Which of 11 crystals of three elements has a volume per atom of 39.8 Å³, within 1.0 Å³? The volume per atom was calculated with r2SCAN in the unnamed plane-wave code, one candidate at a time. For each candidate the mean atomic mass is already known. It is listed here.

```
candidate         structure  mean atomic mass (u)
CsSnBr3    cubic perovskite                 98.27
Y2GeH2                P-3m1                 50.49
GeSb2Te4              I-4m2                118.08
SrPtAs             P6_3/mmc                119.21
NaTlTe2               P-4m2                120.64
Al3BSb4                  Cm                 72.35
BaZrO3                 Pmm2                 55.31
Sr2CuO3                Immm                 47.80
AgInTe2               I-42d                119.47
CaCdF4                 R-3m                 38.08
Ti3SiO8                  P1                 24.97
```

The choice is guided by earlier results for crystals of three elements. In these, crystals with a higher mean atomic mass mostly also have a larger volume per atom.

The first candidate is Sr2CuO3, whose volume per atom comes out at 14.4 Å³. Too low, so we looked for a higher mean atomic mass. The choice is NaTlTe2, whose mean atomic mass is 120.64 u, and the result is 39.9 Å³. This crystal meets the target of 39.8 Å³ and is the one we wanted. The search took two runs.